### Locating the biaxial strain in the (001) plane at which Sr2HfTiO6 (P4/mmm) attains a given band gap

For Sr2HfTiO6 (P4/mmm), the question is which biaxial strain in the (001) plane brings the band gap to 2.269 eV, within 0.010 eV. This is answered by calculations with PBE in VASP. Runs are limited to -1.5, 0, +1.5 and +3 %, and no intermediate settings are available.

We begin at +3 %, which gives 2.177 eV. At the extreme setting used first, the value was too low. Settings on one side are therefore the only ones left, and +1.5 % was tried next. It gave 2.275 eV. The target value is thus reached within the tolerance, and the search ends at this point. From an interpolation between the runs, exactly 2.269 eV would lie near +1.59 %.